**Finding the strain along [100] under uniaxial stress at which Ni2Pt2Si3Ge (Pm) reaches the wanted uniaxial stress**

We look for the strain along [100] under uniaxial stress at which Ni2Pt2Si3Ge (Pm) has a uniaxial stress of 3.2 GPa, within 0.4 GPa. All runs use PBEsol in VASP. Calculations can be run at -2, -1, +1 and +2 % and at no other settings.

Run 1 at −1 % gives −2.2 GPa.

It is known that more stretching needs more tensile stress. With the value too low, the next setting is +1 %, and it gives 1.9 GPa.

By a straight line through the last two points, the target lies near +1.6 %. At +2 %, the closest available, the result is 3.4 GPa.

That lies within tolerance of the target of 3.2 GPa. The search ends after three runs.